Using VASP with r2SCAN, we calculate the band gap of 10 crystals of space group Cm, one at a time, until one reaches 3.12 eV within 0.10 eV. Before the calculations, the structures were relaxed using PBEsol. We list the known mean atomic mass for each candidate here.

```
candidate    mean atomic mass (u)
In4NiAg6Au                 113.51
HfGe3O8                     43.70
Si7Ge2SnC2                  40.38
In2SiGeO7                   40.21
HfSn3O8                     55.22
Al4BSb3As2                  63.39
ZrHfInTlO6                  68.49
Al3Ga2As3P2                 50.71
Ni3Sn2BiSb                 106.32
CoNiPt6Si8                  94.55
```

Among crystals of space group Cm, a higher mean atomic mass has mostly gone with a smaller band gap in earlier results. We use this to pick candidates.

Our first calculation, for Ni3Sn2BiSb, yields 0.00 eV.

Since the value falls short, we try Si7Ge2SnC2, whose mean atomic mass is lower at 40.38 u. It gives 0.00 eV.

The value is too low, and In2SiGeO7, having a lower mean atomic mass of 40.21 u, is therefore examined. It gives 3.15 eV.

This is the crystal we were after, which completes the search.